Calculations with PBE in CP2K are used to determine the biaxial strain in the (001) plane at which the volume per atom of TiW (Cmmm) equals 16.008 Å³, within 0.020 Å³. Runs can be performed at -3, -2, -1 and 0 %, and at no other setting.

Run 1 is made at 0 % and gives 16.151 Å³.

It is known that stretching a crystal usually gives it more volume. As the value was too high, the search moved to -2 %, and the result was 15.833 Å³.

Linear estimation from the last two runs places the target near -0.9 %. The closest available setting, -1 %, gives 15.998 Å³.

The deviation from the target is within the tolerance. The search therefore ends.

For reference, the runs are tabulated below in the order in which they were made.

| strain (%) | volume per atom (Å³) |
|---|---|
| 0 | 16.151 |
| -2 | 15.833 |
| -1 | 15.998 |